The surface energy of films that contain niobium compared with a target value

Among 12 films that contain niobium, a crystal with a surface energy of 1.08 J/m², within 0.10 J/m², is sought. Calculations with PBE in VASP 6.6.1 are carried out for one candidate after another. The following table lists the candidates together with their mean nearest-neighbour distance, taken from earlier calculations.

| candidate | crystal structure | film | mean nearest-neighbour distance (Å) |
|---|---|---|---|
| Nb3Al8(110) | C2/m | 10.6 Å | 2.707 |
| NbGaO4(100) | Cmmm | 6.5 Å | 1.856 |
| NbWO4(010) | Cmmm | 14.2 Å | 1.979 |
| NbC(0001) | P6_3/mmc | 8.9 Å | 2.101 |
| NbW2(001) | I4/mmm | 14.5 Å | 2.723 |
| Ta2Nb2CN3(11-20) | P3m1 | 6.0 Å | 2.108 |
| TiNbN2(11-20) | P3m1 | 8.0 Å | 1.956 |
| ScNbO4(001) | I4_1/a | 10.6 Å | 1.922 |
| TaNb2C3(001) | Immm | 4.8 Å | 2.181 |
| TaNbAsP(11-20) | P3m1 | 10.1 Å | 2.521 |
| Nb3CN2(010) | Immm | 8.8 Å | 2.160 |
| NbAlO4(001) | C2/m | 18.7 Å | 1.874 |

The choice was guided by earlier results for films that contain niobium, in which the surface energy is mostly higher where the mean nearest-neighbour distance is larger.

1. The calculation for the first candidate, Ta2Nb2CN3(11-20), yields 2.80 J/m².
2. With the result too high, NbGaO4(100) is taken next, as its mean nearest-neighbour distance of 1.856 Å is smaller. It gives 1.03 J/m².

The target 1.08 J/m² is thereby met, so this crystal was taken as the one looked for.